## Search among point defects in crystals that contain nitrogen for a given change in volume per atom

Target change in volume per atom: 1.059 %, within 0.200 %. Candidates: 12 point defects in crystals that contain nitrogen. Calculated one by one, PBE, VASP. The table lists the distance to the site's neighbours for each candidate. These values come from earlier calculations.

```
candidate    crystal structure                      defect  mean distance to neighbours (Å)
YSc2InN4                I4/mmm  Ga-doped, cell of 32 atoms                             2.34
TiMo3N2                   Imm2                    16.7% In                             2.34
WMoN2                 P6_3/mmc  Mn-doped, cell of 32 atoms                             2.23
Li4IN                     R-3m                      25% Ni                             1.81
TiSiN2                    R-3m  Mn-doped, cell of 28 atoms                             2.26
Si2GeSn3N8                  Pm  Nb-doped, cell of 28 atoms                             1.99
Zr2HfCN2                  P3m1                     12.5% P                             2.46
Hf2SN2                   P-3m1                     16.7% C                             2.18
Ga5InN6                     Cm   C-doped, cell of 36 atoms                             2.06
Ti12AlIn3N4              Im-3m                     12.5% C                             2.11
AlGaIn2N4                   Pm  Cd-doped, cell of 32 atoms                             2.29
HfTi4CN4                   R3m                    8.33% Se                             2.48
```

Earlier results on point defects in crystals that contain nitrogen: distance to the site's neighbours and change in volume per atom mostly rise together. A larger distance to the site's neighbours usually means a larger change in volume per atom. This guides which candidate to try.

Started with Li4IN with 25% Ni. Got −2.860 %.

Too low a result points to a larger distance to the site's neighbours, and Ti12AlIn3N4 with 12.5% C, at 2.11 Å, is calculated next, yielding 0.388 %.

Linear estimate for distance to the site's neighbours: 2.17 Å. Hf2SN2 with 16.7% C is closest among those left, with 2.18 Å. Value 1.185 %.

That matches the target of 1.059 %. This is the crystal we looked for.